This search covered 13 films that contain sulfur and sought a minimum direct gap of 1.4 eV, within 0.1 eV. Each candidate was calculated individually with PBE using Quantum ESPRESSO 7.5. Earlier calculations had provided the mean nearest-neighbour distance for every candidate, as summarised in the following table.

```
candidate         crystal structure                    film  mean nearest-neighbour distance (Å)
Hf2S3O(001)                    P2_1                  13.1 Å                                2.248
Ba4In2Te2S5(100)             P4/mbm                   4.2 Å                                2.753
Zn5TeSe2S2(100)               I-4m2                   4.0 Å                                2.357
ZnCd2SeS2(11-20)               P3m1                   4.1 Å                                2.404
ZnCd2Se2S(010)                   Cm                   8.4 Å                                2.438
PbSO3(010)                   P2_1/m                   8.1 Å                                1.746
Zn5TeS4(100)                  I-4m2                   6.0 Å                                2.343
Sn2Pb3S5(010)                  C2/m                   8.4 Å                                2.694
Cs2S3(100)                   Cmc2_1                   7.8 Å                                2.617
CaSO4(110)                    F-43m                   9.1 Å                                1.591
Rb2S3(100)                   Cmc2_1                  11.3 Å                                2.575
SnPb2Se2S(11-20)               P3m1                   8.6 Å                                2.773
Y2Al2SO5(11-20)                   –  11 Å, S at the surface                                1.996
```

Previous results on films that contain sulfur showed the mean nearest-neighbour distance and the minimum direct gap mostly moving in opposite directions, those with a larger mean nearest-neighbour distance having a smaller minimum direct gap. This guided the search.

1. For PbSO3(010), calculated first, the minimum direct gap came out as 2.7 eV.
2. The result exceeded the target, so a candidate with a larger mean nearest-neighbour distance was calculated next. For Zn5TeS4(100), with 2.343 Å, the result was 1.3 eV.

The result met the target of 1.4 eV within the tolerance, and this crystal was taken as the one sought.